**Adjustment of biaxial strain in the (0001) plane to reach a chosen band gap for AlInSbAs (R3m)**

The question addressed here is at which biaxial strain in the (0001) plane the band gap of AlInSbAs (R3m) equals 1.13 eV to within 0.01 eV. Calculations with PBE0 in PySCF 2.15.1 are used to answer it. The crystal structures had been relaxed beforehand with PBE. The available runs are restricted to the settings -3.6, -2.4, -1.2 and 0 %.

The initial run is made at 0 % and gives 1.05 eV. Because the initial run was made at the extreme setting and its value was too low, the search could continue in one direction only. At −1.2 % the value is 1.13 eV. The value is within the tolerance of the target, so the search stops here, after two runs in total.